This entry determines, by r2SCAN calculations in VASP, the strain along [100] under uniaxial stress at which Ag3Sb (Pmm2) attains a transverse strain of 0.587 % within 0.060 %. Calculations can be done at -1.6, -0.8, +0.8 and +1.6 % and at no other settings.

Beginning with +0.8 %, I get -0.317 %.

Because a crystal that is stretched in one direction usually shrinks across it, a value that is too low tells me which side to search. I choose -1.6 % and obtain 0.616 %. The result falls inside the tolerance, and I stop the search at this point.